This section determines the pressure required for BN (wurtzite) to reach a shear modulus of 395.7 GPa within 1.0 GPa. All runs were performed in VASP at the PBEsol level. No settings other than 0, 4, 8 and 16 GPa are accessible in the calculations.

At 0 GPa, the first calculation yielded 389.5 GPa.
The first run was made at the extreme end of the available settings, and its result was too low. Only settings on one side therefore remain, and 4 GPa was taken next. It gave 396.3 GPa.
The target is thus reached at 4 GPa, with 396.3 GPa, after two runs.